Finding the biaxial strain in the (001) plane at which AgGaS2 (I-42d) reaches a target volume per atom

The aim is the biaxial strain in the (001) plane at which AgGaS2 (I-42d) has a volume per atom of 22.113 Å³, to within 0.020 Å³. Calculations use PET-OMat-S in UPET. The choice is limited to 0, +1, +2 and +3 %, since calculations are possible at these settings and at no others.

The search begins at +3 %, with a result of 22.444 Å³.

It is known that stretching a crystal usually gives it more volume. Because the current value is too high, the next run used +1 % and obtained 22.212 Å³.

By a straight line through the last two runs, the target lies at about +0.1 %. Taking the nearest setting, 0 %, the result is 22.113 Å³.

That result is within the tolerance, and the search stops after three runs.